**Finding the pressure that gives C (diamond) the wanted bulk modulus**

We need the pressure that brings the bulk modulus of C (diamond) to 424.8 GPa, within 2.0 GPa. Runs are made with PET-OMAD-S in UPET. Runs are possible at 0, 4, 8 and 12 GPa only.

The first run is at 12 GPa. It gives 472.1 GPa. Run one was made at an extreme setting and came out too high. That leaves settings on one side only. 8 GPa is next, with a result of 456.2 GPa. The last two points, joined by a straight line, hit the target near 0.1 GPa. Next run: 0 GPa. Result: 424.0 GPa. This is within the tolerance. The search ends after three runs.

Table of all runs, in the order performed:

```json
[
  {"pressure (GPa)": 12, "bulk modulus (GPa)": 472.1},
  {"pressure (GPa)": 8, "bulk modulus (GPa)": 456.2},
  {"pressure (GPa)": 0, "bulk modulus (GPa)": 424.0}
]
```